Using PBE in VASP 6.6.1, we look for a crystal with a refractive index of 2.620, within 0.030, among 11 crystals that contain cadmium. The candidates are calculated one by one. The table below lists the minimum direct gap for each candidate, taken from earlier calculations.

```
candidate          minimum direct gap (eV)
CdSnF4 (R-3m)                          3.2
CdHBrO (P6_3mc)                        1.6
Ba3CdF8 (Pm-3m)                        4.7
ZrHfCd2O6 (R3)                         2.6
MgCdPb2O4 (Pm)                         2.1
CdHClO (P6_3mc)                        2.5
CdTiO3 (R-3)                           3.0
Ga2CdSe4 (I-4)                         1.3
Zn6BeCdS8 (P-42m)                      2.1
MgCdS2 (R-3m)                          1.5
MgCdTe2 (I-42d)                        1.4
```

We pick candidates with one trend in mind. In earlier results for crystals that contain cadmium, a larger minimum direct gap mostly came with a lower refractive index.

Starting with Ga2CdSe4, we get a refractive index of 2.729.

Too high. Next is CdHBrO, whose minimum direct gap is larger, at 1.6 eV. Its result is 1.998.

Fitting a straight line through the last two results, the target lies near a minimum direct gap of 1.3 eV. So we try MgCdTe2, with a minimum direct gap of 1.4 eV, and obtain 2.608.

We are within the tolerance now, so the search stops here with this crystal after three runs.